The task is to find one of 11 crystals of two elements whose maximum instantaneous d-shell moment is 1.030 μB, within 0.060 μB. The maximum instantaneous d-shell moment is obtained from calculations with PBEsol+DMFT in w2dynamics, made for a single candidate at a time. The crystal structures used here had been relaxed beforehand with PBEsol. The DMFT results are for the paramagnetic state at 600 K. For each of the candidates, the maximum lasting d-shell moment has been determined in previous calculations. The values are as follows.

| candidate | structure | max. lasting moment of a d shell (μB) |
|---|---|---|
| FeBi2 | I4/mcm | 2.10 |
| Mn2C | I4/mcm | 0.51 |
| YCo2 | cubic Laves | 0.34 |
| NiCu | WC type | 0.26 |
| NiO | R-3m | 1.88 |
| VCo2 | Immm | 0.35 |
| MnB2 | P6/mmm | 1.55 |
| Mn3Si | Pm-3n | 0.72 |
| AgPd3 | Cmmm | 0.09 |
| CoNi2 | P-3m1 | 0.96 |
| AlFe3 | Fm-3m | 2.21 |

The candidates are chosen with a rule drawn from earlier results for crystals of two elements, in which those with a larger maximum lasting d-shell moment have mostly shown a larger maximum instantaneous d-shell moment. The search starts with MnB2, and the result is 2.320 μB. This is too high, so a crystal with a smaller maximum lasting d-shell moment comes next: NiCu, whose maximum lasting d-shell moment is 0.26 μB. It gives 1.002 μB. With this value inside the tolerance, the crystal in question has been found.